We look for a crystal with an electronic permittivity of 2.60, give or take 0.10, among 8 crystals that contain potassium. The electronic permittivity is computed for one candidate after another, with PBEsol in the unnamed plane-wave code. Earlier calculations give the band gap of each candidate, listed below.

```json
[
  {"candidate": "K2Na3Br5", "structure": "I4/mmm", "band gap (eV)": 3.993},
  {"candidate": "K2HF", "structure": "P4/mmm", "band gap (eV)": 3.896},
  {"candidate": "KLi3PbO4", "structure": "P-1", "band gap (eV)": 1.646},
  {"candidate": "KLiNb2O6", "structure": "R3", "band gap (eV)": 2.734},
  {"candidate": "K4I3Cl", "structure": "Im-3m", "band gap (eV)": 3.503},
  {"candidate": "KInS2", "structure": "I4/mcm", "band gap (eV)": 2.151},
  {"candidate": "K2BrClO6", "structure": "R3m", "band gap (eV)": 4.318},
  {"candidate": "CsK3I2Cl2", "structure": "I4/mmm", "band gap (eV)": 4.241}
]
```

In earlier results for crystals that contain potassium, the ones whose band gap is larger mostly have an electronic permittivity that is lower, so the band gap is a useful guide here. First up is K2Na3Br5, with an electronic permittivity of 2.79. The value lies above the target, and CsK3I2Cl2, whose band gap of 4.241 eV is larger, is tried next. The result is 2.66. This is the crystal we were looking for, so the search stops here.